For CoCl2 (single layer), the biaxial strain in its plane giving a band gap of 0.43 eV, to within 0.01 eV, was sought through a series of calculations with PBE in GPAW. Calculations could be carried out only at 0, +1.2, +2.4 and +3.6 %.

Starting at +2.4 %, the calculation returned 0.46 eV.

The result exceeded the target, but one run alone did not indicate the direction. A second run at +3.6 % gave 0.50 eV.

The straight line through the two most recent results crossed the target near +1.5 %. At +1.2 %, the nearest available setting, the result was 0.43 eV.

The target of 0.43 eV was thereby met within the tolerance, and the search ended after three runs.